We have 9 crystals of two elements, and we want to find one with an effective hole mass of 1.193 mₑ, within 0.040 mₑ. The effective hole mass is calculated with rev-vdW-DF2 in VASP, one candidate at a time.

For each candidate, the minimum direct gap is already known from earlier calculations. The table that follows lists them.

```json
[
  {"candidate": "Tl4O3", "structure": "P2_1/m", "minimum direct gap (eV)": 0.9},
  {"candidate": "SiGe", "structure": "Pmm2", "minimum direct gap (eV)": 0.6},
  {"candidate": "RuO4", "structure": "P-43n", "minimum direct gap (eV)": 2.3},
  {"candidate": "Sb2S3", "structure": "Pnma", "minimum direct gap (eV)": 1.2},
  {"candidate": "SnCl2", "structure": "Pnma", "minimum direct gap (eV)": 3.3},
  {"candidate": "SiS2", "structure": "CdI2 type", "minimum direct gap (eV)": 1.9},
  {"candidate": "GaS", "structure": "P6_3/mmc", "minimum direct gap (eV)": 1.5},
  {"candidate": "B2S3", "structure": "R-3c", "minimum direct gap (eV)": 1.2},
  {"candidate": "SrS", "structure": "rock salt", "minimum direct gap (eV)": 2.9}
]
```

Among crystals of two elements, a larger minimum direct gap mostly goes together with a larger effective hole mass, as earlier results show. This gives us a useful hint for choosing the next candidate.

We begin the search with SiGe. The result is 0.135 mₑ. Since the value is too low, a crystal with a larger minimum direct gap is chosen next. This is GaS, with 1.5 eV, and it gives 0.378 mₑ. Too low, so next comes RuO4 with a larger minimum direct gap of 2.3 eV, giving 3.858 mₑ. A linear estimate from the last two results suggests a minimum direct gap of about 1.7 eV. Among the crystals still left, SiS2 is nearest, at 1.9 eV. Its result is 0.499 mₑ. Here the search stops without a result. If we follow the rule that guided it and look at the values gathered so far, the minimum direct gap we are after should be between 1.9 eV and 2.3 eV. No untried candidate sits inside those bounds. Of all the crystals we computed in four runs, SiS2 came closest, with a value of 0.499 mₑ.